**Target mean nearest-neighbour distance of TaPd8 (I4/mmm) and the corresponding thickness of a film with (100) faces**

The task is to find the thickness of a film with (100) faces at which the mean nearest-neighbour distance of TaPd8 (I4/mmm) reaches 2.696 Å, to within 0.002 Å. Calculations with r2SCAN in the unnamed plane-wave code are used to answer it. Runs are limited to 4.1, 8.2, 12.4 and 16.5 Å, and no intermediate settings are available.

A first calculation at 16.5 Å yields 2.702 Å. Because the first setting was at the edge of the range and its value was too high, the remaining settings all lie in one direction. 8.2 Å follows and returns 2.686 Å. The target lies between the results at 8.2 Å and 16.5 Å, so the next run was at 12.4 Å, between them. It gives 2.695 Å. The result is within tolerance of the target of 2.696 Å, and the search closes here.